Selection from crystals of two elements by band gap

Calculations with PBEsol (FLEUR MaX-R8.1) were run on one candidate after the other to find which of 9 crystals of two elements has a band gap of 0.601 eV, with a tolerance of 0.100 eV. Prior to computing the properties, each structure was relaxed with HSE06. Below, the candidates are listed together with their mean atomic mass, which is known beforehand.

```
candidate,mean atomic mass (u)
Li2O (Pnma),10
ZnTe (P6_422),96
Cu3As (ReO3 type),66
CaS (P6_3/mmc),36
CdS (wurtzite),72
ZrO2 (P4_2/nmc),41
CdTe (wurtzite),120
PbS2 (Fd-3m),90
InP (wurtzite),73
```

Since, for crystals of two elements, a higher mean atomic mass has mostly been found together with a smaller band gap, this trend served as a guide for the choice. For ZnTe, the first candidate, the result is 0.319 eV. Since the value falls short, a candidate with a lower mean atomic mass comes next. That is PbS2 (90 u), which gives 0.432 eV. Below target. Next is InP, chosen for its lower mean atomic mass (73 u), with the result 0.570 eV. This crystal is therefore the one sought, and the search ends here.